**Matching a wanted effective hole mass among crystals of four elements**

Among 14 crystals of four elements, we search for one with an effective hole mass of 0.55 mₑ, within 0.10 mₑ, calculating each candidate in turn with PBE in CP2K. Before these calculations, PBEsol relaxes the crystal structures. From earlier calculations, the band gap of each candidate is known. The values are as follows.

```
candidate	structure	band gap (eV)
Ba3HfTi2O9	Cm	2.2
Li2TaNbO6	Amm2	3.4
SrLi2Ta2O7	I4/mmm	2.2
KLaHf2O6	Amm2	3.6
Zn6Cd2Se3S5	P3m1	0.9
Lu6AlGaO12	R-3	4.1
SrZr2PbO6	I-42m	3.4
Ta2NbSbO10	Pmm2	0.8
Sc2AlInN4	R3m	1.0
Sr2Li2TeC	Pmn2_1	0.7
La2ZnSiO6	P4/mmm	0.6
YAl2InO6	Cm	3.0
Y2ScGaN4	R3m	0.6
MgScGaO4	R3m	3.3
```

The search draws on a trend in earlier results for crystals of four elements. Those with a larger band gap mostly show a larger effective hole mass.

The first candidate is Zn6Cd2Se3S5, and its effective hole mass comes out at 0.40 mₑ.

The result falls short. The next candidate, Sc2AlInN4, has a larger band gap of 1.0 eV and yields 0.61 mₑ.

This crystal fits the target, and the search finishes after two runs.